Among 13 crystals of space group P-6m2, a crystal with a volume per atom of 14.61 Å³ (tolerance 0.70 Å³) is sought. Each candidate is calculated separately with PBE in VASP. Candidates and their known mean atomic mass:

| candidate | mean atomic mass (u) |
|---|---|
| NaNbO2 | 36.97 |
| LaIr3SiGe | 136.05 |
| BaLa3As3S | 101.36 |
| Ti4ZnSnC2 | 49.95 |
| HfTi5N6 | 41.82 |
| InCuPCl | 61.20 |
| BaSrZn2Ge2 | 83.50 |
| NbCrN2 | 43.23 |
| Ti2SeS | 51.69 |
| La4P2O3 | 73.95 |
| LaAlGe | 79.51 |
| Zr2NbN3 | 52.90 |
| Al3Cu3Ir2 | 82.00 |

Among crystals of space group P-6m2, a higher mean atomic mass has mostly gone with a larger volume per atom in earlier results. The next candidate is chosen on this basis. Run 1, NaNbO2: 11.66 Å³. The value is too low. Ti4ZnSnC2, with its higher mean atomic mass of 49.95 u, is calculated next and yields 14.50 Å³. The result agrees with the target of 14.61 Å³ within the tolerance. This crystal is therefore the one sought, found after two runs.